The goal is a mean nearest-neighbour distance of 2.4711 Å for Si2Sn (I-4m2), within 0.0010 Å. We change the biaxial strain in the (001) plane and calculate the mean nearest-neighbour distance with PBEsol, using VASP. The available settings are -2.25, -1.5, -0.75 and 0 %. No other values can be used.

We start at -0.75 %. The result is 2.4793 Å. The value so far is too high. Since stretching a crystal usually moves its atoms apart, we move to -1.5 %. It gives 2.4718 Å. This is within the tolerance, so the search ends.